I looked for the biaxial strain in the (11-20) plane at which ZnS (wurtzite) has a mean nearest-neighbour distance of 2.3422 Å, allowing 0.0020 Å either way, using PBEsol in SIESTA. As it stands, we can compute results at -3, -1.5, 0, +1.5 and +3 % and at no other settings.

The first run, at -1.5 %, gave 2.3194 Å. With the result too low, I relied on the fact that stretching a crystal usually moves its atoms apart. That points towards 0 %, which gave 2.3345 Å. Since the last step helped but did not go far enough, I continued to +1.5 %, which gave 2.3432 Å. As this is within the tolerance, no further runs were needed. The search took three runs in total.